The task was to find the biaxial strain in the (001) plane that brought the mean nearest-neighbour distance of ZrHfO4 (P-4m2) to 2.0736 Å, within 0.0020 Å. Each run was a PET-MAD-S 1.6 calculation done in UPET 0.3.1. We restricted ourselves to -2, -1, 0, +1 and +2 %, because no calculations could be carried out at any other setting.

We began with a run at 0 %, which gave 2.0641 Å. At this point the value was too low. We knew that stretching a crystal usually moves its atoms apart, so we chose +2 % as the next setting, on the side that this pointed to. It gave 2.0835 Å. A linear estimate from the last two runs put the target near +1.0 %. We used +1 %, the closest setting we could take, and obtained 2.0739 Å. This was within the tolerance, so the search stopped here.